Screening films that contain palladium for surface energy

We seek, among 17 films that contain palladium, a crystal whose surface energy is 1.80 J/m² to within 0.06 J/m². Each candidate is calculated in turn using PBE in Quantum ESPRESSO 7.5.

The table lists the mean nearest-neighbour distance of every candidate, taken from earlier calculations.

| candidate | crystal structure | film | mean nearest-neighbour distance (Å) |
|---|---|---|---|
| Fe3Pd(111) | Cu3Au type | 8.6 Å | 2.589 |
| PdTe2(10-10) | CdI2 type | 14.1 Å | 2.690 |
| LiCuPd2(110) | Heusler | 8.5 Å | 2.569 |
| PdPtSn8(100) | C222 | 6.5 Å | 2.780 |
| SrZnPdSi2(100) | I-4m2 | 6.4 Å | 2.585 |
| MnFeNiPd(100) | Ama2 | 8.6 Å | 2.481 |
| CoNiPd(11-20) | P3m1 | 6.6 Å | 2.430 |
| Fe3Co2Pd(100) | Cmmm | 6.0 Å | 2.473 |
| NiPdBi2(11-20) | P-3m1 | 8.5 Å | 2.680 |
| NbPdSi(001) | Pnma | 7.5 Å | 2.532 |
| InCuAgPd(11-20) | P3m1 | 7.6 Å | 2.626 |
| ZnPd3(0001) | P6_3/mmc | 4.5 Å | 2.683 |
| PdSbTe(001) | P2_13 | 13.3 Å | 2.705 |
| In3Pd2(10-10) | P-3m1 | 8.0 Å | 2.734 |
| Al4AuPd(11-20) | R-3m | 6.4 Å | 2.554 |
| NiPd(100) | C2/m | 4.3 Å | 2.523 |
| Ti2ZnPd(110) | P4mm | 9.0 Å | 2.636 |

The choice is guided by a trend seen in earlier results for films that contain palladium: a larger mean nearest-neighbour distance mostly comes with a lower surface energy.

A first calculation, for PdPtSn8(100), yields a surface energy of 0.42 J/m². This is too low, so a crystal with a smaller mean nearest-neighbour distance is tried next: NbPdSi(001), whose mean nearest-neighbour distance is 2.532 Å. It gives 2.20 J/m². A straight line through the last two results puts the target at a mean nearest-neighbour distance of about 2.588 Å. Of the remaining candidates, Fe3Pd(111) comes nearest (2.589 Å). It gives 1.83 J/m². The condition is satisfied, and the search is complete after three runs.